Goal: a density of 11.811 g/cm³, within 0.400 g/cm³, among 11 crystals of space group I4/mmm that contain nitrogen. The density comes from r2SCAN calculations in VASP 6.6.1, one candidate at a time.

The candidates and their known mean atomic masses are:

| candidate | mean atomic mass (u) |
|---|---|
| TiRu2CN2 | 48.3 |
| RbN2 | 37.8 |
| ZrTa2N3 | 82.5 |
| Al2GaN3 | 27.6 |
| KLi2BN2 | 15.3 |
| SrN2 | 38.5 |
| Hf2NbN3 | 82.0 |
| Zr2TaN3 | 67.6 |
| Zr4TiC2N3 | 47.9 |
| Sc2GaN3 | 33.6 |
| Sr2MgN2 | 45.5 |

For crystals of space group I4/mmm that contain nitrogen, earlier results suggest that a higher mean atomic mass mostly goes with a higher density, and the choice of candidates follows this.

Starting with Sc2GaN3, the density is 5.121 g/cm³.

The result is below the target. I turn to a crystal with a higher mean atomic mass, Zr2TaN3 (67.6 u), which gives 9.699 g/cm³.

The value falls short, so I move to Hf2NbN3, where the mean atomic mass is higher (82.0 u). It gives 12.060 g/cm³.

The search is complete after three runs, since this crystal is the one that was looked for.